Calculations with PBEsol, run in GPAW 26.7.0, are used here to find the biaxial strain in its plane that brings the maximum zone-centre phonon frequency without LO shift of MgCl2 (single layer) to 397.90 cm⁻¹ within 0.90 cm⁻¹. Runs are possible at -0.5, 0, +0.5 and +1 %, and at no other settings.

A first calculation is made at 0 %. It returns 396.24 cm⁻¹. Since the result falls short and one run cannot tell the direction, another run at -0.5 % is made. The result is 400.58 cm⁻¹. No available setting hits the target. Between the neighbouring settings -0.5 % and 0 %, the results bracket 397.90 cm⁻¹ without either being close enough. Of the pair, 0 % comes nearest, at 396.24 cm⁻¹. Drawing a straight line between the two results suggests the target would be met at about -0.19 %.